**Searching crystals of three elements for a given elastic constant C11**

The aim is a crystal with an elastic constant C11 of 310.8 GPa, within 10.0 GPa, chosen from 13 crystals of three elements. Candidates are calculated one by one with LDA in GPAW 26.7.0. Earlier calculations give me the volume per atom for each candidate, as follows.

```
candidate         structure  volume per atom (Å³)
BaGeO3     cubic perovskite                  11.7
WSiGe                  I4mm                  13.9
Cu3AsSe4              P-43m                  20.5
SrCu2Se2             I4/mmm                  18.8
Cd2SnS3               P-3m1                  20.3
NbAlCu2             Heusler                  13.4
ScRhSe         half-Heusler                  17.7
ScB2C2               P4/mbm                   8.6
ZnSiP2                I-42d                  18.3
AlGaS3                  R3c                  17.2
NaLiSe               P4/nmm                  18.8
Al2SbAs               P-4m2                  25.3
TaGaCu2             Heusler                  13.3
```

I rely on a pattern seen earlier for crystals of three elements: those with a larger volume per atom mostly show a lower elastic constant C11.

I start with ScRhSe, whose elastic constant C11 comes out at 180.5 GPa.

Since the value lies below the target, I choose a crystal with a smaller volume per atom. This is NbAlCu2 (13.4 Å³), which gives 204.4 GPa.

That is too low, so I turn to a crystal with a smaller volume per atom: BaGeO3, at 11.7 Å³. It gives 307.8 GPa.

This is close enough to the target of 310.8 GPa, so I stop here with this crystal after three runs.